Which of 8 crystals of space group C2 that contain oxygen has an effective hole mass of 3.016 mₑ, within 0.050 mₑ? I calculate the effective hole mass with r2SCAN in the unnamed plane-wave code, one candidate at a time. Before these calculations, the structures were relaxed with PBEsol. Earlier calculations provide the band gap for each candidate, as follows.

```
candidate   band gap (eV)
Y2TaNbO8              4.1
SiGe3O8               4.5
Sn3CO8                1.7
SiC3O8                7.6
LiAsP3HO10            5.0
Ge2CO6                4.4
SiSn3O8               1.9
V2ZnO6                2.9
```

Among crystals of space group C2 that contain oxygen, those with a larger band gap have mostly shown a smaller effective hole mass in earlier results. I relied on this when selecting candidates.

My first calculation is for SiGe3O8 and gives 2.778 mₑ.

Since the value is below the target, I choose Y2TaNbO8, whose band gap is smaller at 4.1 eV. Its result is 1.829 mₑ.

The result for Y2TaNbO8 moved away from the target, against the rule of thumb, so the band gap is not all that counts. I continue the search. To bring the value up, I pick Sn3CO8, with a smaller band gap (1.7 eV), and get 3.049 mₑ.

This crystal meets the target of 3.016 mₑ, which ends the search.